Targeting a prescribed elastic constant C44 of B3AsN2 (I-4m2) via the biaxial strain in the (001) plane

We determine the biaxial strain in the (001) plane at which the elastic constant C44 of B3AsN2 (I-4m2) reaches 242.36 GPa within 1.00 GPa, using PBEsol calculations in Quantum ESPRESSO 7.5. Calculations are available only at the following settings: -1.6, -0.8, 0, +0.8 and +1.6 %.

The first setting, -1.6 %, yields 262.48 GPa. An extreme setting was tried first. Its result was too high, which leaves only the settings on one side of it. Of these, 0 % is run next and gives 252.25 GPa.

From a straight line through the last two runs, the target lies at about +1.55 %. The run at +1.6 %, the closest available setting, gives 240.03 GPa. The target lies between the results at 0 % and +1.6 %. So the next run is at +0.8 %, between them. It gives 246.42 GPa. The search ends without a match. Adjacent settings +0.8 % and +1.6 % bracket the target of 242.36 GPa, yet both results fall outside the tolerance. The nearest result is 240.03 GPa, from +1.6 %, and a straight line between the two reaches the target near +1.31 %.